Question: what strain along [001] under uniaxial stress gives In3Ru (P4_2/mnm) a uniaxial stress of -1.62 GPa, within 0.20 GPa? The runs below use PBEsol as implemented in VASP 6.6.1. I can run calculations only at the following settings: -3, -1.5, +1.5 and +3 %.

Starting at +3 %, I get 2.40 GPa.

So far the result is too high. Because more stretching needs more tensile stress, the next run used -1.5 %. It gives -1.15 GPa.

Since the last step helped but did not suffice, I go further, to -3 %, and obtain -2.25 GPa.

I stop here without a hit. The target, -1.62 GPa, falls between the results for the adjacent settings -3 % and -1.5 %, and neither result is close enough. I record -1.5 % as the closest, with -1.15 GPa, and a linear estimate of about -2.1 % for the point where -1.62 GPa would be reached.